Sought: a crystal among 15 crystals of space group P4mm that contain carbon whose shear modulus is 95.87 GPa, within 4.00 GPa. The shear modulus is obtained with PET-OMat-S in UPET, for one candidate at a time. The following table lists the candidates together with their formation energy, taken from earlier calculations.

| candidate | formation energy (eV/atom) |
|---|---|
| Nb2W2CN | -0.477 |
| Mn3Cd2Ni3C2 | 0.013 |
| CsY2AsC | -0.384 |
| Mg2Fe3Co3C2 | -0.050 |
| Cd2Fe3Ni3C2 | 0.065 |
| TaNbW2CN3 | -0.448 |
| CsLu2AsC | -0.402 |
| MgV2C2 | 0.000 |
| KIn2AsC | 0.428 |
| NbCr2RuC2 | 0.090 |
| TiNb5CN5 | -1.012 |
| Ga2Fe3Co3C | -0.113 |
| KIn2SbC | 0.497 |
| Cd2Fe3Co3C2 | 0.112 |
| Nb3Mo3CN5 | -0.585 |

For crystals of space group P4mm that contain carbon, earlier results indicate that the shear modulus mostly falls as the formation energy rises. Candidates were therefore chosen on this basis.

The calculation for the first candidate, NbCr2RuC2, yields 88.10 GPa.

The last value lies below the target. Moving to a lower formation energy, Mn3Cd2Ni3C2 (0.013 eV/atom) is calculated, and 62.94 GPa is obtained.

For Mn3Cd2Ni3C2, the value moves away from the target, which shows that the formation energy is not the only factor. The search is continued nonetheless. With the result too low, CsY2AsC is taken next, as its formation energy of -0.384 eV/atom is lower. It gives 13.87 GPa.

Contrary to the rule of thumb, CsY2AsC lies further from the target. The formation energy alone therefore does not decide the result, and the search goes on. Since the value is too low, a candidate with a lower formation energy is chosen. TiNb5CN5 (-1.012 eV/atom) gives 103.88 GPa.

Since the value is too high, a candidate with a higher formation energy is chosen. Nb3Mo3CN5 (-0.585 eV/atom) gives 97.96 GPa.

The target 95.87 GPa is thereby met, so this crystal was taken as the one looked for.